## Finding the biaxial strain in its plane at which Hf3Se2S4 (single layer) reaches a target ionisation energy

We look for the biaxial strain in its plane that brings the ionisation energy of Hf3Se2S4 (single layer) to 5.843 eV (tolerance 0.010 eV), using PBEsol in VASP. The crystal structures come from an earlier relaxation with r2SCAN. Runs are possible only at -1.5, -0.75, 0, +0.75 and +1.5 %.

The first try uses 0 % and yields 5.962 eV.

That is too high. One run does not show which way to go, so a second run follows at +1.5 %. It gives 6.074 eV.

A straight line through the last two runs reaches the target near -1.59 %. The nearest available setting is -1.5 %, which gives 5.836 eV.

This meets the target of 5.843 eV within the tolerance, and the search stops.

Here are the runs, listed in the order in which they were carried out.

| strain (%) | ionisation energy (eV) |
|---|---|
| 0 | 5.962 |
| 1.5 | 6.074 |
| -1.5 | 5.836 |